**Searching crystals of three elements for a chosen minimum optical phonon frequency**

We have 8 crystals of three elements. We want one whose minimum optical phonon frequency is 74.4 cm⁻¹, give or take 5.0 cm⁻¹. Candidates are calculated one by one with PBEsol in VASP. The table shows the volume per atom for every candidate, taken from earlier calculations.

\begin{tabular}{lrr}
\hline
candidate & structure & volume per atom (Å³) \\
\hline
MnFe2Co & P4mm & 10.868 \\
Sr2BrN & R-3m & 23.875 \\
ZrInCu2 & Heusler & 15.974 \\
B2AsN & P3m1 & 9.678 \\
Ca2PI & R-3m & 28.632 \\
TiTaSi & half-Heusler & 18.749 \\
VWSi4 & C2/m & 12.964 \\
CoNiPt & I4mm & 12.117 \\
\hline
\end{tabular}

Earlier work on crystals of three elements helps here. In those crystals, the minimum optical phonon frequency mostly falls as the volume per atom rises. So we pick candidates accordingly.

1. We begin with B2AsN. It gives 173.5 cm⁻¹.
2. This is above the target. Next comes Sr2BrN, whose volume per atom is larger: 23.875 Å³. It gives 80.0 cm⁻¹.
3. The result is above the target. We move to Ca2PI, with a larger volume per atom of 28.632 Å³. Its result is 70.9 cm⁻¹.

So this crystal is the one sought. We stop here.